The aim is to find the biaxial strain in the (0001) plane at which AlBN2 (P3m1) has an electronic permittivity of 4.973, to within 0.004. Each run uses PBEsol in Quantum ESPRESSO. Runs can be performed at -4.5, -3, -1.5 and 0 % and at no other settings.

The first run, at 0 %, gives 4.941.
A value too low at the extreme setting leaves settings on one side only. Of these, -1.5 % comes next. Its result is 4.949.
The direction was right and the step too short. At -4.5 %, further on, the value is 5.024.
A straight line through the last two runs reaches the target at about -2.5 %. The nearest available setting is -3 %, which gives 4.976.
This is within the tolerance, and the search ends.